At which biaxial strain in the (001) plane does the mean nearest-neighbour distance of RuTeS (Cm) reach 2.471 Å, within 0.001 Å? Calculations with SevenNet-l3i5 in SevenNet answer this. Only the values -2, -1, 0, +1 and +2 % can be sampled in the calculations.

At 0 %, the first run gives 2.457 Å. The value so far is too low. We know that stretching a crystal usually moves its atoms apart. The next run therefore used +1 %. It gave 2.463 Å. The last two runs, joined by a straight line, point to about +2.3 %. At +2 %, the nearest available setting, the result is 2.471 Å. This value is close enough to the target. The search is complete after three runs.